Objective: find the pressure at which the lattice parameter b of Ta4VC5 (C2/m) reaches 3.119 Å within 0.001 Å. Each run is a MACE-MPA-0 calculation in MACE. Runs are available only at the following settings: 0, 3, 6 and 9 GPa.

At 0 GPa, the calculated value is 3.127 Å. Because pressure usually shortens the lattice parameters, and the value obtained so far is too high, the search moves to 6 GPa. This run gives 3.110 Å. The last two results, joined by a straight line, put the target near 2.8 GPa. The run is made at 3 GPa, the closest available setting, and gives 3.119 Å. The tolerance is met. No further runs are made.